Among 12 crystals of space group I-42d, we searched for one with a minimum optical phonon frequency of 97 cm⁻¹, within 4 cm⁻¹, calculating the minimum optical phonon frequency with PBEsol in the unnamed code for one candidate at a time. Values of the volume per atom from earlier calculations were available for all candidates and are given below.

```json
[
  {"candidate": "ZnSnAs2", "volume per atom (Å³)": 25.017},
  {"candidate": "ZnSnP2", "volume per atom (Å³)": 22.282},
  {"candidate": "Sn3Bi", "volume per atom (Å³)": 28.374},
  {"candidate": "ZnSnSb2", "volume per atom (Å³)": 31.032},
  {"candidate": "SiS2", "volume per atom (Å³)": 21.705},
  {"candidate": "CuSiP2", "volume per atom (Å³)": 17.497},
  {"candidate": "InCuSe2", "volume per atom (Å³)": 24.069},
  {"candidate": "InSn3", "volume per atom (Å³)": 26.609},
  {"candidate": "SiSnP2", "volume per atom (Å³)": 20.675},
  {"candidate": "SiO2", "volume per atom (Å³)": 15.186},
  {"candidate": "ZnSiP2", "volume per atom (Å³)": 18.707},
  {"candidate": "ZnSnN2", "volume per atom (Å³)": 13.392}
]
```

Previous results on crystals of space group I-42d showed the volume per atom and the minimum optical phonon frequency mostly moving in opposite directions, those with a larger volume per atom having a lower minimum optical phonon frequency. This guided the search. We began with ZnSnAs2, which gave 59 cm⁻¹. The result fell short of the target, so a candidate with a smaller volume per atom was calculated next. For SiSnP2, with 20.675 Å³, the result was 56 cm⁻¹. The value for SiSnP2 did not follow the rule of thumb and lay further from the target. The volume per atom alone thus did not decide the outcome, and the search proceeded. As the result was too low, SiO2 followed, with a smaller volume per atom of 15.186 Å³. It gave 131 cm⁻¹. A straight line through the last two results placed the target at a volume per atom of about 17.674 Å³. Of the remaining candidates, CuSiP2 came closest, with 17.497 Å³, and gave 97 cm⁻¹. This crystal was accordingly the one sought, and no further candidates were examined after four runs.